The task is to find, among 12 crystals of four elements, a crystal whose minimum direct gap is 2.00 eV within 0.10 eV. The calculations use PBEsol in GPAW. They are done one candidate at a time. Before these calculations, all structures had been relaxed with PBE.

We already know the mean atomic mass of every candidate. It is listed below:

```
candidate    structure  mean atomic mass (u)
Cu2HgSiS4          I-4                 60.50
MgCdGe2O6           R3                 37.80
LuGaIn2O6           R3                 57.03
Zr2HfTiO8        I-42m                 44.73
Na2LiBr2Cl        P3m1                 41.36
Li2TaPO6          P4/m                 32.18
CsLiNb2O6          R3m                 42.17
YTaN2F2          P-4m2                 55.98
CsRbMg2Cl6       P-6m2                 47.97
Ge2Sn2Te3Se         Cm                105.56
Ge4Te2SeS         P2/m                 82.09
Sc2GeTe2Se2       Imm2                 82.24
```

We know something from earlier results. In crystals of four elements, the minimum direct gap is mostly smaller when the mean atomic mass is higher. The search uses this.

The first candidate is Na2LiBr2Cl. Its minimum direct gap comes out as 4.09 eV. The last result is too high. So the next candidate has a higher mean atomic mass: Ge4Te2SeS, at 82.09 u. It gives 0.17 eV. Linear estimate from the last two results: mean atomic mass about 63.08 u. Closest remaining candidate Cu2HgSiS4 (60.50 u) gives 0.53 eV. The last result is too low. So the next candidate has a lower mean atomic mass: CsLiNb2O6, at 42.17 u. It gives 3.00 eV. The linear estimate from the last two results is a mean atomic mass of about 49.59 u. Among the remaining candidates, CsRbMg2Cl6 is nearest, with 47.97 u. The result is 4.76 eV. The result for CsRbMg2Cl6 moved away from the target, against the rule of thumb. So the mean atomic mass is not all that counts. The search continues. We are above the target. We pick a crystal with a higher mean atomic mass. That is LuGaIn2O6, with 57.03 u, and it gives 1.96 eV. The target was 2.00 eV. This crystal meets it, so the search stops here.